The electron affinity of films with (11-20) faces and a search for a target value

The question here is which of 11 films with (11-20) faces has an electron affinity of 3.3 eV, within 0.1 eV. The electron affinity is calculated one candidate at a time with PBEsol in VASP. Earlier calculations give the band gap for every candidate, as shown in the following table.

```
candidate,crystal structure,film,band gap (eV)
LaAlH6(11-20),R-3m,9.7 Å,1.96
GaInN2(11-20),P3m1,6.7 Å,0.90
KBrO3(11-20),R3m,14.8 Å,3.87
TiSiC2(11-20),P3m1,6.5 Å,0.83
ZnCd2Te2Se(11-20),P3m1,4.4 Å,2.01
AlGaAsP(11-20),P3m1,5.9 Å,0.93
AlGa2As3(11-20),P3m1,8.0 Å,0.96
SiGe2(11-20),P3m1,"4.0 Å, H-capped",2.06
GeSnTeSe(11-20),R3m,6.3 Å,0.33
GaBN2(11-20),P3m1,4.3 Å,1.47
NaTlF2(11-20),R-3m,3.5 Å,4.16
```

For films with (11-20) faces, previous calculations suggest that a larger band gap usually goes together with a smaller value of the electron affinity. The search made use of this trend.

AlGaAsP(11-20) is calculated first, with a result of 4.6 eV.

The result lies above the target, so SiGe2(11-20) is tried next, as its band gap is larger (2.06 eV). It gives 2.9 eV.

The last two results give a straight line. The target lies at a band gap of about 1.79 eV. Of the candidates left, LaAlH6(11-20) is closest (1.96 eV). It gives 3.3 eV.

Since this lies within the tolerance, this crystal is the one being searched for.